To find the biaxial strain in the (001) plane that brings the minimum optical phonon frequency of MoGe2 (I4/mmm) to 190.59 cm⁻¹ (within 0.80 cm⁻¹), a series of PBEsol calculations was run in GPAW. Only the following settings can be checked: -1, -0.5, 0, +0.5 and +1 %.

First, at 0 %: 194.14 cm⁻¹.

That is too high, and one run does not show which way to go. A second run at -1 % gives 200.77 cm⁻¹.

A straight line through the last two runs reaches the target at about +0.54 %. The nearest available setting is +0.5 %, which gives 190.38 cm⁻¹.

This lies within tolerance of the target of 190.59 cm⁻¹, and the search ends after three runs.